Finding the biaxial strain in the (0001) plane that gives LaFe3B4O12 (R32) a set density

Task: find the biaxial strain in the (0001) plane at which the density of LaFe3B4O12 (R32) reaches 4.287 g/cm³ within 0.004 g/cm³, using PET-OMat-S calculations in UPET 0.3.1. The calculations can be run at -0.75, 0, +0.75 and +1.5 % and at no other setting.

Start at 0 %, which gives 4.257 g/cm³. So far the value is too low, and stretching a crystal usually lowers its density. This points to -0.75 %, giving 4.286 g/cm³. The target of 4.287 g/cm³ is met within the tolerance, and the search stops here.